This page records a search for the pressure that brings the elastic constant C44 of MgAg (CsCl type) to 77.17 GPa (tolerance 1.00 GPa), using PBEsol as implemented in VASP. The available settings are limited to 0, 2.5, 5 and 10 GPa.

Starting at 0 GPa, the calculation returns 55.94 GPa. The value from the first run, taken at an end of the range, was too low. Since the search cannot go further in that direction, it proceeds to 5 GPa, where the value is 67.36 GPa. According to a straight line through the last two values, the target should be met at roughly 9.3 GPa. The run at 10 GPa, the nearest setting available, gives 77.86 GPa. This result is close enough to the target, within the stated tolerance, and the search ends at this point.